Among 12 crystals of space group Cmmm I want to find one with a static permittivity of 23, within 1. The static permittivity is computed with PBEsol in VASP for one candidate after another. For each candidate the band gap is already available from earlier calculations. I list them here.

| candidate | band gap (eV) |
|---|---|
| Si3GeO8 | 3.85 |
| HfGe3O8 | 1.87 |
| Mg7ZnS8 | 1.81 |
| GeTeO4 | 0.44 |
| HfGe2SnO8 | 1.77 |
| ZrGe2SnO8 | 1.78 |
| TaAlO4 | 1.81 |
| Mg5ZnO6 | 2.73 |
| Mg3CdF8 | 4.82 |
| Mg3ZnS4 | 1.19 |
| CaZnO2 | 1.70 |
| TiSn3O8 | 1.79 |

Earlier results for crystals of space group Cmmm show that those with a larger band gap mostly have a lower static permittivity. I use this to guide my choice.

My first choice is Mg3CdF8, with a result of 6. Since the value lies below the target, I choose a crystal with a smaller band gap. This is Si3GeO8 (3.85 eV), which gives 11. A straight line through the last two results puts the target at a band gap of about 1.52 eV. Of the crystals left, CaZnO2 comes nearest, at 1.70 eV, and it gives 8. The rule of thumb does not hold for CaZnO2, whose result moved away from the target. Evidently the band gap is not everything. The search goes on. Since the value lies below the target, I choose a crystal with a smaller band gap. This is Mg3ZnS4 (1.19 eV), which gives 22. That is within the tolerance, so this is the crystal I was looking for.